Search for a given effective hole mass among crystals of space group R-3m

The question was which of 14 crystals of space group R-3m had an effective hole mass of 1.28 mₑ, within 0.09 mₑ. The effective hole mass was calculated for one candidate at a time with r2SCAN in GPAW. Below, each candidate is listed with its minimum direct gap, taken from earlier calculations.

| candidate | minimum direct gap (eV) |
|---|---|
| B | 2.018 |
| Ga4Cl7 | 3.472 |
| HfGeO4 | 2.440 |
| K2SrC2O6 | 4.504 |
| SrP2C | 1.191 |
| HfSnO4 | 3.409 |
| NaSbN2 | 2.646 |
| ZrHfO4 | 4.155 |
| Ba2MgB2O6 | 5.622 |
| NaN3 | 4.932 |
| ZnSiN2 | 3.433 |
| K2LiLuCl6 | 5.736 |
| RbICl2 | 2.643 |
| Li6BiSb | 1.585 |

In earlier results for crystals of space group R-3m, those with a larger minimum direct gap tended to have a larger effective hole mass. Candidates were chosen with this in mind.

NaSbN2 was calculated first. Its effective hole mass was 1.78 mₑ. Since the value exceeded the target, the next candidate was B, with a smaller minimum direct gap of 2.018 eV. Its result was 0.27 mₑ. A straight line through the last two results put the target at a minimum direct gap of about 2.438 eV. Of the remaining candidates, HfGeO4 came nearest, at 2.440 eV, and it gave 0.95 mₑ. The straight line through the last two points reached the target at a minimum direct gap near 2.645 eV. The next candidate was therefore RbICl2, whose minimum direct gap is 2.643 eV. It gave 1.34 mₑ. The crystal therefore met the requirement, and the search stopped here.